Target mean nearest-neighbour distance for Ge2SnPb (R3m): search over strain along [0001] under uniaxial stress

The question for Ge2SnPb (R3m) is which strain along [0001] under uniaxial stress gives a mean nearest-neighbour distance of 2.681 Å within 0.001 Å. Runs with MACE-MPA-0 in MACE settle it. Only the settings -0.5, 0, +0.5 and +1 % can be computed, and the search is restricted to them.

We start at +1 % and obtain 2.692 Å. The current result is too high, and stretching a crystal usually moves its atoms apart. The search accordingly continues with 0 % and obtains 2.685 Å. A straight line through the last two runs reaches the target at about -0.57 %. The nearest available setting is -0.5 %, which gives 2.681 Å. This is within the tolerance, so the search stops here.